At which strain along [100] under uniaxial stress does the mean nearest-neighbour distance of YAlGa2N4 (Pm) come to 1.9439 Å, within 0.0005 Å? We determine this with PBEsol in VASP. Only the settings -1.6, -0.8, 0, +0.8 and +1.6 % are open to calculation.

We start at 0 % and obtain 1.9416 Å. So far the result is too low, and stretching a crystal usually moves its atoms apart. The search therefore continues with +0.8 % and obtains 1.9441 Å. The result meets the target within the tolerance, and the search stops after two runs. By interpolation, we estimate that exactly 1.9439 Å lies at about +0.736 %.